Aim: to find the thickness of a film with (0001) faces at which the minimum direct gap of MgO (P6_3/mmc) reaches 3.44 eV, within 0.01 eV. Method: PBEsol calculations in Quantum ESPRESSO 7.5. Before these calculations, all structures were relaxed with PBE. No setting other than 6.3, 8.5, 10.6 and 12.7 Å can be used in the runs.

Starting at 12.7 Å, the calculation yields 3.32 eV. Since the result at the extreme setting was already too low, the search continues on the one remaining side with 10.6 Å, which gives 3.37 eV. Not far enough yet. The next setting, 8.5 Å, lies further in the same direction and returns 3.44 eV. This meets the target of 3.44 eV: at 8.5 Å the result is 3.44 eV, after three runs in all.

The table below records every run in the sequence in which it was made.

```
thickness (Å)  minimum direct gap (eV)
12.7                              3.32
10.6                              3.37
8.5                               3.44
```